# Finding a crystal with a chosen minimum direct gap among crystals of three elements

The question in this section is which of 11 crystals of three elements has a minimum direct gap of 3.058 eV, to within 0.080 eV. The minimum direct gap was calculated one candidate at a time with HSE06@PBE in GPAW 26.7.0. Prior to the calculations reported here, each structure was relaxed with PBE. The following table lists the known mean atomic mass of each candidate.

| candidate | structure | mean atomic mass (u) |
|---|---|---|
| Tl2HCl | P4/mbm | 111.30 |
| KNbSe3 | R3m | 73.78 |
| SrPSe3 | P2_1/c | 71.10 |
| BaLiBi | P-62m | 117.75 |
| CaZn3Te4 | Amm2 | 93.33 |
| Ge2SiN4 | Imma | 32.77 |
| LaAgTe2 | R-3m | 125.50 |
| Ba2HfO4 | I4/mmm | 73.88 |
| LiAgF2 | Pmn2_1 | 38.20 |
| MgZn3S4 | Pmm2 | 43.59 |
| TlAu3S2 | C2/m | 143.23 |

Previous results indicate that, for crystals of three elements, those with a higher mean atomic mass tend to have a smaller minimum direct gap. I used this to select the candidates.

1. I began with TlAu3S2, which gives 1.494 eV.
2. The value is below the target, so the next candidate has a lower mean atomic mass. This is CaZn3Te4 (93.33 u), which gives 1.812 eV.
3. As this is too low, a crystal with a lower mean atomic mass was needed, and MgZn3S4, at 43.59 u, gives 3.379 eV.
4. Since the result is too high, I moved to SrPSe3, whose mean atomic mass is higher at 71.10 u, and this gives 3.059 eV.

The result is within the tolerance of the target, which means this is the crystal being looked for. The search took four runs.